Problem: at which share of Pt replaced by Pd does the volume per atom of LiCdPt6 (P4/mmm) reach 14.786 Å³, within 0.020 Å³? I answer this with PBEsol calculations in the unnamed plane-wave code. For the calculations, I am limited to 0, 25, 58.3, 83.3 and 100 %.

A first run at 0 % yields 14.895 Å³. Starting from the extreme setting gave a value that is too high, so I move inward to 25 %. The result is 14.840 Å³. The straight line through the last two runs crosses the target at about 50 %. I therefore calculate at 58.3 %, the nearest setting, which yields 14.751 Å³. The target of 14.786 Å³ lies between the results for 25 % and 58.3 %, which are neighbouring settings, but neither result is within the tolerance. The closest is 58.3 %, with 14.751 Å³. A straight line between the two results reaches the target at about 45 %.